Search among films that contain magnesium for a target ionisation energy

Which of 14 films that contain magnesium has an ionisation energy of 5.05 eV, within 0.09 eV? Ionisation energy is calculated for one candidate at a time with PBE in VASP.

Values of the band gap, known from earlier calculations, are:

| candidate | crystal structure | film | band gap (eV) |
|---|---|---|---|
| Mg2Si(110) | antifluorite | 11.2 Å | 0.25 |
| MgBe3O4(11-20) | P3m1 | 4.3 Å | 3.69 |
| MgHgS2(11-20) | R3m | 4.1 Å | 2.48 |
| MgTa2O6(001) | P4_2/mnm | 9.3 Å | 2.63 |
| SrMg2Bi2(11-20) | P-3m1 | 9.7 Å | 0.70 |
| MgHgTeSe(11-20) | R3m | 11.2 Å | 1.12 |
| MgPb2Te2Se(110) | I4mm | 9.4 Å | 0.74 |
| MgZn2Te3(11-20) | P3m1 | 4.4 Å | 2.49 |
| Mg2SeS(11-20) | R3m | 10.3 Å | 2.80 |
| CaMg2Bi2(0001) | P-3m1 | 15.2 Å | 0.48 |
| Mg5Zn2O7(110) | – | 10 Å, Zn at the surface | 1.14 |
| MgZnCdO3(001) | – | 9 Å, Cd at the surface | 0.19 |
| Mg6Te2SeS3(10-10) | P31m | 6.4 Å | 2.64 |
| Mg2CdO3(010) | Immm | 9.0 Å | 1.75 |

For films that contain magnesium, earlier results indicate that the ionisation energy is mostly higher where the band gap is larger. Candidates are selected accordingly.

Candidate 1: Mg2SeS(11-20), result 6.12 eV. The result exceeds the target. The next choice, Mg2CdO3(010), has a smaller band gap of 1.75 eV and gives 5.02 eV. This crystal is the one that was looked for.